I went looking among 10 point defects in crystals that contain nitrogen for one with a defect formation energy of 9.08 eV (tolerance 0.20 eV), running SevenNet with SevenNet-0 on one candidate after another.

Here is the outward shift of the neighbours for each candidate, taken from earlier calculations:

| candidate | crystal structure | defect | mean outward shift of neighbours (Å) |
|---|---|---|---|
| Si2GeN4 | Cc | Ge-on-Si antisite (site 2 of 2), cell of 28 atoms | 0.099 |
| Sc5In2N7 | C2/m | Sc vacancy (site 2 of 3), cell of 41 atoms | 0.168 |
| HfNbN2 | P-6m2 | Nb vacancy, cell of 35 atoms | 0.060 |
| Ta2Nb3N5 | P-6m2 | Nb vacancy (site 2 of 2), cell of 39 atoms | 0.049 |
| Hf5CN4 | R-3m | Hf vacancy (site 1 of 3), cell of 29 atoms | 0.113 |
| GaAl3N4 | P3m1 | Ga-on-Al antisite (site 1 of 3), cell of 32 atoms | 0.051 |
| ZrHfN2 | Pm | Hf vacancy (site 1 of 3), cell of 23 atoms | 0.126 |
| Si3Ge3N8 | R-3m | N vacancy (next to 3 Ge and 1 Si), cell of 27 atoms | -0.037 |
| Hf4TiC2N3 | R3m | Ti-on-Hf antisite (site 3 of 4), cell of 30 atoms | -0.018 |
| Al5GaN6 | P31m | Ga-on-N antisite (site 1 of 3), cell of 36 atoms | 0.387 |

For point defects in crystals that contain nitrogen, previous results suggest that a larger outward shift of the neighbours tends to mean a higher defect formation energy, and I picked candidates accordingly.

The first candidate was the Ti-on-Hf antisite in Hf4TiC2N3. Its defect formation energy is 0.23 eV. That was too low. I tried the Sc vacancy in Sc5In2N7 next, with an outward shift of the neighbours of 0.168 Å, which is larger, and found 6.26 eV. Too low. Next I took the Ga-on-N antisite in Al5GaN6, whose outward shift of the neighbours is larger (0.387 Å), and got 8.98 eV. So this one fits, and I did not need to look further.